# Search over biaxial strain in its plane for a given band gap of ZrSnSe2S2 (single layer)

Using VASP 6.6.1 with HSE06, a series of runs is made to locate the biaxial strain in its plane at which the band gap of ZrSnSe2S2 (single layer) matches 0.303 eV to within 0.040 eV. Note on method: the structures were relaxed with PBE ahead of, and independently of, the calculations reported here. It should be borne in mind that the workflow permits runs at -3, -1.5, 0, +1.5 and +3 % alone.

The first run, at +1.5 %, gives 0.560 eV.

That is too high, but which way to go is not yet known from one run. A trial at −1.5 % gives 0.328 eV. This is within tolerance of the target, so the search ends here.